Biaxial strain in its plane as a handle on the mean nearest-neighbour distance of HfSnSe2S2 (single layer)

We look for the biaxial strain in its plane at which HfSnSe2S2 (single layer) has a mean nearest-neighbour distance of 2.6081 Å, within 0.0010 Å, using PBEsol in GPAW 26.7.0. Keep in mind that runs can be done only at -1.6, -0.8, 0, +0.8 and +1.6 %.

The first run, at 0 %, gives 2.5976 Å. Because stretching a crystal usually moves its atoms apart, a value that is too low calls for +1.6 % next. This run gives 2.6080 Å. The result lies within the tolerance, and the search is done after two runs.